This search looks for the strain along [11-20] under uniaxial stress at which the transverse strain of Zr5Al2C3 (R-3m) equals 0.59 % within 0.06 %. Each run is an r2SCAN calculation in the unnamed plane-wave code. Only the following settings can be used for a run: -3, -1.5, +1.5 and +3 %.

The first run, at -1.5 %, gives 0.30 %.

The value so far is too low. Since a crystal that is stretched in one direction usually shrinks across it, I moved to -3 %, which gave 0.60 %.

With that, the target is met and no further runs are needed.